# Matching a set mean nearest-neighbour distance for ThAl (Cmcm) by varying the strain along [100] under uniaxial stress

Runs with r2SCAN in the unnamed code are used to determine the strain along [100] under uniaxial stress at which ThAl (Cmcm) has a mean nearest-neighbour distance of 2.9185 Å, within 0.0006 Å. Calculations are available only at 0, +1.2, +2.4 and +3.6 %.

A first run at 0 % yields 2.9114 Å. At this stage the result is too low. It is known that stretching a crystal usually moves its atoms apart, so the search moved to +1.2 %, which gave 2.9146 Å.

A straight line through the last two runs reaches the target at about +2.7 %. The nearest available setting is +2.4 %, which gives 2.9187 Å. The run at +2.4 % gives 2.9187 Å, which meets the target of 2.9185 Å. This took three runs in all.

For reference, the runs are summarised here in the sequence in which they were made.

| strain (%) | mean nearest-neighbour distance (Å) |
|---|---|
| 0 | 2.9114 |
| 1.2 | 2.9146 |
| 2.4 | 2.9187 |